This section describes a search for the biaxial strain in the (001) plane that brings the band gap of Ti2BrN2Cl (Pmm2) to 1.465 eV, within a tolerance of 0.008 eV. All runs used HSE06 in VASP. Before these calculations, the structures were relaxed with a different method, PBE+D3(BJ). Runs could be performed only at -1.5, -0.75, 0, +0.75 and +1.5 %.

Starting at 0 %, we obtain 1.538 eV. This lies above the target. To learn in which direction the value changes, a second run was made at -0.75 %, giving 1.581 eV. Fitting a straight line to the last two points gives an estimate of about +1.27 %. The next run is at the nearest available setting, +1.5 %, and gives 1.466 eV. This is within the tolerance of the target, and the search ends here.